The task: find the share of Se replaced by Te at which Ga2SeS (single layer) has a maximum zone-centre vibration frequency of 300 cm⁻¹, within 1 cm⁻¹. We use MACE-MPA-0 in MACE for each run. Only a fixed set of settings can be run: 0, 33.3, 66.7 and 100 %.

Our first setting is 100 %. It gives 272 cm⁻¹. Since the first setting was at the end of the list and gave a value that is too low, the remaining settings all lie on one side. We take 66.7 %. The result is 282 cm⁻¹. A straight line through the last two points meets the target at roughly 7 %. So we try 0 % next. The result is 301 cm⁻¹. The search ends here, after three runs, since this result meets the target within the tolerance.